Here, SCAN+rVV10 calculations in VASP 6.6.1 locate the pressure that gives P (Pm-3m) a density of 3.65 g/cm³ to within 0.02 g/cm³. Runs are possible at 0, 2.5, 5 and 10 GPa only.

At 10 GPa, the first calculation gives 3.90 g/cm³. The value so far is too high. Since pressure raises the density, the search moves to 2.5 GPa, which gives 3.71 g/cm³.

A linear estimate from the last two runs puts the target near 0.1 GPa. The run at 0 GPa, the closest setting available, gives 3.62 g/cm³. The search ends without a match. The results for 0 GPa and 2.5 GPa, two adjacent settings, enclose 3.65 g/cm³ but both miss the tolerance. Of the two, 0 GPa comes closest with 3.62 g/cm³. Interpolating linearly between them gives an estimate of about 0.8 GPa.

The following table gives all runs in the order in which they were made.

| pressure (GPa) | density (g/cm³) |
|---|---|
| 10 | 3.90 |
| 2.5 | 3.71 |
| 0 | 3.62 |